Finding the biaxial strain in the (001) plane at which Ge4TeSeS2 (Pm) reaches a target minimum direct gap

To find the biaxial strain in the (001) plane that brings the minimum direct gap of Ge4TeSeS2 (Pm) to 0.915 eV (tolerance 0.007 eV), we ran a series of rSCAN calculations in GPAW. Each structure had been relaxed with rev-vdW-DF2 before the present calculations. Only the settings -1, 0, +1 and +2 % are accessible in the present set of runs.

A first calculation at 0 % results in 0.858 eV.

The value falls short of the target, and with a single run the direction is unknown. At +1 %, a second calculation gives 0.911 eV. The result agrees with the target of 0.915 eV within the tolerance, so the search stopped here.